Strain along [110] under uniaxial stress as a means of setting the transverse strain of CsClO4 (F-43m)

This study identifies, by calculation, the strain along [110] under uniaxial stress required for the transverse strain of CsClO4 (F-43m) to equal −0.168 % within 0.040 %. All runs use PBE as implemented in VASP. The settings considered here are limited to -1, -0.5, +0.5 and +1 %.

A first run is performed at −1 % and gives 0.403 %.

The result to date is too high. It is established that a crystal that is stretched in one direction usually shrinks across it, so the search continues with −0.5 %, for which a value of 0.191 % is obtained.

From a linear estimate through the last two points, the target should lie at roughly +0.35 %. At +0.5 %, the closest available setting, we obtain −0.145 %.

Agreement with −0.168 % is thus achieved within the tolerance, concluding the search after three runs.

For reference, the complete set of runs is given below in order of execution.

\begin{tabular}{lr}
\hline
strain (\%) & transverse strain (\%) \\
\hline
-1 & 0.403 \\
-0.5 & 0.191 \\
0.5 & -0.145 \\
\hline
\end{tabular}